This section asks what pressure brings the lattice parameter b of Hf3GeO8 (Pmm2) to 6.9668 Å. A tolerance of 0.0060 Å applies, and the calculations use PET-OMAD-S+D3(BJ) in UPET 0.3.1. The accessible settings are limited to 0, 3, 6 and 12 GPa.

The search begins at 0 GPa, which yields 6.9847 Å. The value so far is too high. It is known that pressure usually shortens the lattice parameters. The next run therefore uses 6 GPa, which gives 6.9218 Å.

The last two runs define a straight line that meets the target at roughly 1.7 GPa. The setting 3 GPa lies closest to this. It gives 6.9540 Å. The settings 0 GPa and 3 GPa are neighbours, and their results enclose the target of 6.9668 Å. Both fall outside the tolerance. Of the two, 3 GPa is closer, with 6.9540 Å. The target would be reached at about 1.7 GPa on a straight line between them.